For TiCrP (P-62m), the pressure giving a volume per atom of 11.709 Å³, to within 0.050 Å³, was sought through a series of calculations with r2SCAN in VASP 6.6.1. Calculations could be carried out only at 0, 5, 10, 15 and 20 GPa.

Starting at 0 GPa, the calculation returned 12.652 Å³.

10 GPa was tried next and gave 12.130 Å³. It had been chosen because the value was too high and because pressure lowers the volume per atom.

The straight line through the two most recent results crossed the target near 18.1 GPa. At 20 GPa, the nearest available setting, the result was 11.702 Å³.

This lay within the tolerance, and no further settings were tried.